### The minimum direct gap of films that contain selenium and the search for a given value

Among 16 films that contain selenium, I looked for one with a minimum direct gap of 1.2 eV, within 0.1 eV, calculating the minimum direct gap with PBE in VASP 6.6.1 for one candidate at a time. As a starting point, here are the mean nearest-neighbour distances of the candidates from earlier calculations.

```
candidate,crystal structure,film,mean nearest-neighbour distance (Å)
Cd3Hg3Te2Se4(11-20),–,"7 Å, Se at the surface",2.7175
SnPbSeS(11-20),R3m,8.5 Å,2.7203
Pb2SeS(11-20),R-3m,8.6 Å,2.7921
Zn3Cd2Te3Se2(11-20),R3m,4.4 Å,2.5477
Zn3Be3Se2S4(010),Cm,16.8 Å,2.1691
CdPbTeSe(11-20),R3m,4.4 Å,2.7063
Zn4CdSe4S(100),Imm2,8.2 Å,2.4085
SnSe2(001),Fd-3m,5.5 Å,2.6357
Zn5Te2Se2S(11-20),R3m,6.2 Å,2.4383
Li2Se(110),antifluorite,17.0 Å,2.5658
HgSe(110),zinc blende,6.6 Å,2.6562
Zn2SeS(11-20),P3m1,3.9 Å,2.3042
Mg2SeS(11-20),R3m,8.3 Å,2.4388
Pb3TeSe2(100),Immm,4.5 Å,2.8949
BeSe(11-20),–,"11 Å, Se at the surface",2.1954
ZnCdSe2(11-20),P3m1,6.3 Å,2.4883
```

To choose the next candidate, I relied on earlier results for films that contain selenium: those with a larger mean nearest-neighbour distance mostly show a smaller minimum direct gap. The first candidate was Zn3Cd2Te3Se2(11-20), for which the minimum direct gap came out as 2.1 eV. To bring the value down, the next crystal needed a larger mean nearest-neighbour distance. I took Pb2SeS(11-20), with 2.7921 Å, and the result was 1.4 eV. From a linear estimate through the last two results, a mean nearest-neighbour distance of about 2.8619 Å would be needed. The nearest candidate left was Pb3TeSe2(100), at 2.8949 Å, giving 1.2 eV. This crystal is therefore the one sought, found after three runs.